The task is to find the biaxial strain in the (10-10) plane at which Zn5Te3Se2 (R3m) has a strain normal to the plane of 2.12 %, to within 0.20 %. Calculations with SevenNet-0+D3(BJ), run in SevenNet 0.13.0, are used for this. For this question, the available settings are -2, -1, +1 and +2 % only.

We begin at +2 %, which yields -2.17 %. The value so far is too low. Since a crystal that is stretched in a plane usually gets thinner across it, the next setting is -1 %, which gives 1.13 %. A straight line through the last two points puts the target near -1.9 %. We run at -2 %, the nearest available setting, and obtain 2.25 %. This agrees with the target of 2.12 % to within the tolerance, which ends the search after three runs.

For reference, the runs described so far are listed below in chronological order.

| strain (%) | normal strain (%) |
|---|---|
| 2 | -2.17 |
| -1 | 1.13 |
| -2 | 2.25 |